**Finding a chosen surface energy among films with (001) faces**

The target is a surface energy of 2.0 J/m², within 0.1 J/m². There are 14 films with (001) faces to choose from. Candidates are calculated one by one, using PBE in VASP 6.6.1.

The mean nearest-neighbour distance of every candidate is known from earlier calculations. Here they are.

```
candidate        crystal structure    film  mean nearest-neighbour distance (Å)
ZrTa2C3(001)                  Immm  14.5 Å                               2.2263
Cs2Mo(001)                    Pnma  12.6 Å                               4.0274
RbF(001)                 rock salt  11.5 Å                               2.8285
CuP2(001)                   P2_1/c  10.5 Å                               2.2256
PdPtSi2(001)                P2_1/m  18.2 Å                               2.4423
SiO2(001)                 P4_32_12   5.3 Å                               1.5773
CoPdSi2(001)                  P2_1   9.3 Å                               2.3490
NiPd2IrGe2(001)              P-4m2  19.3 Å                               2.4847
TaNb2C3(001)                I4/mmm  13.5 Å                               2.1806
RuP4(001)                      P-1  11.7 Å                               2.2281
PbS(001)                 rock salt  18.0 Å                               2.7879
ScAlO3(001)                   Pnma   9.9 Å                               1.9302
Ni(001)                        fcc   7.0 Å                               2.4436
RhO2(001)                   rutile   7.8 Å                               1.9160
```

The choice is guided by earlier results. In films with (001) faces, the mean nearest-neighbour distance and the surface energy mostly move in opposite directions. A larger mean nearest-neighbour distance points to a lower surface energy.

First comes TaNb2C3(001). Its result is 1.4 J/m². The value falls short. So the search moves to a smaller mean nearest-neighbour distance. Next is RhO2(001), with 1.9160 Å. It yields 2.0 J/m². This is the crystal we were looking for.